The biaxial strain in the (001) plane is sought at which GaTlAsP (Pmm2) has a mean nearest-neighbour distance of 2.4726 Å, to within 0.0010 Å. The mean nearest-neighbour distance is calculated with PBEsol using Quantum ESPRESSO 7.5. Runs can be performed at -1.5, -0.75, 0, +0.75 and +1.5 %, and at no other setting.

The search starts at 0 %, with a result of 2.4659 Å. It is known that stretching a crystal usually moves its atoms apart. As the value was too low, the search moved to +1.5 %, and the result was 2.4796 Å. A straight line through the last two runs reaches the target at about +0.73 %. The nearest available setting is +0.75 %, which gives 2.4728 Å. The result agrees with the target of 2.4726 Å within the tolerance, so no further runs were made.